**Effect of strain along [1-100] under uniaxial stress on the volume per atom of Cd2TeSe (P3m1)**

To find the strain along [1-100] under uniaxial stress that gives Cd2TeSe (P3m1) a volume per atom of 30.956 Å³ (within 0.010 Å³), we ran a series of PET-OMAD-S calculations in UPET. Only the settings -3, -2, -1 and 0 % can be used here, so any value in between has to be judged from these runs.

Run 1 is at 0 % and yields 31.142 Å³.

The current value is too high, and stretching a crystal usually gives it more volume. This points to -2 % as the next setting. The run gives 30.952 Å³. This is acceptably close to the target of 30.956 Å³, so the search is complete.